# Finding the strain along [11-20] under uniaxial stress that gives CdSnP2 (P3m1) a set volume per atom

Find, with PET-MAD-S 1.6 in UPET 0.3.1, the strain along [11-20] under uniaxial stress that gives CdSnP2 (P3m1) a volume per atom of 25.83 Å³ within 0.01 Å³. The available settings are 0, +0.5, +1 and +1.5 %, and no others.

At 0 %: 25.80 Å³. So far the value is too low, and stretching a crystal usually gives it more volume. This points to +0.5 %, giving 25.84 Å³.

The result is close enough to 25.83 Å³, so the search is complete after two runs. Between the runs, an interpolation puts exactly 25.83 Å³ at about +0.375 %.